The task is to find the pressure at which the effective electron mass of Hf3SnO8 (P-43m) reaches 0.98 mₑ, within 0.01 mₑ. This is answered by calculations with LDA in VASP. A run may be performed at each of the settings 0, 2.5, 5 and 10 GPa, but at no other setting.

A first run is made at 0 GPa. It gives 0.84 mₑ. The first run, at the extreme setting, gave a value that was too low, which leaves only one direction open. The run at 5 GPa comes next and yields 0.91 mₑ.

A linear estimate from the last two results places the target at about 10.0 GPa. The closest setting available, 10 GPa, gives 0.99 mₑ. This is within the tolerance, and the search ends here.